The question was at which thickness of a film with (11-20) faces the mean nearest-neighbour distance of ZrHf3 (P-6m2) would reach 3.031 Å, within 0.002 Å, and we answered it with PBE calculations in Quantum ESPRESSO. Only the settings 4.8, 6.4, 8 and 9.6 Å are admissible for the calculations.

The first run, at 4.8 Å, gave 2.982 Å. That first run, at the outermost setting, gave a value that was too low. Nothing lay past it, so we went the other way to 6.4 Å, and the result was 3.025 Å. The last change helped but fell short, so the next run went further, at 9.6 Å, and gave 3.040 Å. The target lay between the results at 6.4 Å and 9.6 Å, so the next run was at 8 Å, between the two. It gave 3.030 Å. So we had hit the target within the tolerance and stopped.

To keep track, we put all of those runs into one table, in the order we ran them.

```
thickness (Å),mean nearest-neighbour distance (Å)
4.8,2.982
6.4,3.025
9.6,3.040
8,3.030
```